At which biaxial strain in the (0001) plane does SiGe3O8 (R-3) have a band gap of 1.279 eV, within 0.030 eV? Calculations with PBEsol in SIESTA provide the answer. Runs exist for -1.2, 0, +1.2 and +2.4 % and for no other settings, so the question has to be answered on this grid.

Our first run is at 0 %. It gives 1.470 eV. Too high, then. To learn which way to go, a second run is made at +1.2 %, and it gives 1.273 eV. With this value inside the tolerance, the search is complete after two runs.